We want to find the biaxial strain in the (010) plane at which TiVO4 (Pc) has an in-plane stress of 3.375 GPa, give or take 0.800 GPa. To get there we run PBEsol calculations in VASP 6.6.1. The settings we can run are -3, -1.5, +1.5 and +3 %, and those are the only ones available to us.

At +3 %, our first calculation comes out at 7.930 GPa. The result is too high. It helps to recall that more stretching needs more tensile stress. Following that, we try +1.5 %, which gives 3.933 GPa. This result is close enough to the target of 3.375 GPa, which ends the search.